Which of 15 crystals with the rock-salt structure has a density of 4.6 g/cm³, within 0.2 g/cm³? We calculate the density one candidate at a time with rSCAN in VASP 6.6.1.

The candidates and their known mean atomic mass are as follows.

| candidate | mean atomic mass (u) |
|---|---|
| SrSe | 83.3 |
| LiF | 13.0 |
| ZnSe | 72.2 |
| LuN | 94.5 |
| YS | 60.5 |
| MgO | 20.2 |
| KCl | 37.3 |
| AgCl | 71.7 |
| YAs | 81.9 |
| CuO | 39.8 |
| InN | 64.4 |
| VN | 32.5 |
| AlP | 29.0 |
| CaSe | 59.5 |
| BaTe | 132.5 |

Since earlier results for crystals with the rock-salt structure mostly pair a higher mean atomic mass with a higher density, we choose candidates accordingly.

1. Starting with CaSe, we obtain a density of 3.8 g/cm³.
2. The value is too low, and AgCl, having a higher mean atomic mass of 71.7 u, is therefore examined. It gives 5.6 g/cm³.
3. Drawing a straight line through the latest two results gives a mean atomic mass of about 64.9 u. We calculate InN (64.4 u) and obtain 8.5 g/cm³.
4. The result for InN breaks the rule of thumb, a reminder that the mean atomic mass is not the only factor. The search continues. To bring the value down, the search moves to a lower mean atomic mass and takes YS (60.5 u), which gives 4.8 g/cm³.

This is the crystal we were after, which completes the search.